We want to know at which biaxial strain in the (0001) plane the lattice thermal conductivity at 300 K of AlBAs2 (R3m) comes to 72.95 W/(m K), allowing 0.90 W/(m K) either way. PET-MAD-S 1.6+D3(BJ) calculations in UPET will tell us. In this exercise, calculations are limited to -1, 0, +1 and +2 %.

The calculation at 0 % comes out at 83.22 W/(m K). That is too high. One run does not show which way to go, so the second run is at -1 %. It gives 90.98 W/(m K).

The linear estimate from the last two runs is about +1.3 %. Of the available settings, +1 % is nearest. It gives 79.15 W/(m K). Drawing a straight line through the last two results, we expect the target at about +2.0 %. We run at the closest available setting, +2 %, and get 73.40 W/(m K). That meets the target of 72.95 W/(m K) within the tolerance, and the search ends.